### Finding the biaxial strain in its plane that gives W2MoSe2S4 (single layer) the wanted band gap

We look for the biaxial strain in its plane that gives W2MoSe2S4 (single layer) a band gap of 1.830 eV, within 0.100 eV, using HSE06@PBE calculations in GPAW. Structures were not relaxed with the method used here but earlier, with PBEsol. You may choose from 0, +1, +2 and +4 %, and no other settings are possible.

A first calculation at +1 % yields 2.226 eV. This is too high, and a single run does not show which way to go, so a second run is made at +2 %. It gives 2.025 eV.

Further along the same way, at +4 %, the result is 1.545 eV. The search ends without a match. The settings +2 % and +4 % are next to each other among those available, and 1.830 eV falls between their results, but neither result is within the tolerance. The nearest is +2 % at 2.025 eV, and a linear interpolation puts the target at roughly +2.8 %.